The question here is at which biaxial strain in the (0001) plane the minimum direct gap of GaBSbP (P3m1) reaches 1.01 eV, within 0.04 eV, and we answer it with GLLB-SC calculations in GPAW. All crystal structures had been relaxed with PBEsol before these calculations were run. What we have to work with is a fixed set of settings, namely 0, +1, +2 and +3 %.

Our opening run at 0 % yields 1.28 eV. The first run lay at the limit of the available settings, and its value is too high. Of the settings left, +1 % is taken next. The result is 1.14 eV. From the last two runs, a straight line suggests about +1.9 %. So +2 % is next, being the nearest we have, and it comes out at 0.93 eV. Here the search ends without a setting that works. The target of 1.01 eV lies between the results for +1 % and +2 %, which are neighbours among the available settings, but neither result is within the tolerance. The closer of the two is +2 %, with 0.93 eV, and a straight line between the two results would reach the target at about +1.6 %.